Target: a volume per atom of 9.96 Å³ for SiGeN2F2 (Cmmm), to within 0.03 Å³, by varying the pressure. Calculations were done with PBE+D3(BJ) in GPAW 26.7.0. The settings open to us are limited to 0, 1.5, 3, 4.5 and 6 GPa.

At 4.5 GPa the result is 9.82 Å³.

Pressure lowers the volume per atom, as is well established. With the value too low, the search moves to 1.5 GPa and obtains 10.08 Å³.

Drawing a straight line through the last two results suggests about 2.9 GPa. The nearest setting we can use is 3 GPa, giving 9.94 Å³.

That meets the tolerance, and the search finishes after three runs.